At which thickness of a film with (11-20) faces does the minimum direct gap of ZnSe (R3m) reach 3.6 eV, within 0.1 eV? Calculations with HSE06 in the unnamed code answer this. The available settings are 4, 6, 8 and 10 Å, and no other values can be run.

The search begins with a run at 10 Å, which gives 2.9 eV.

Next comes 8 Å, which gives 3.0 eV. It is chosen because the first run, made at the extreme setting, gave a value that was too low, so only settings on the opposite side are left to try.

The last step went the right way but not far enough, so the next run is at 4 Å, further on. It gives 3.6 eV.

The search is therefore complete after three runs, with the result within the tolerance.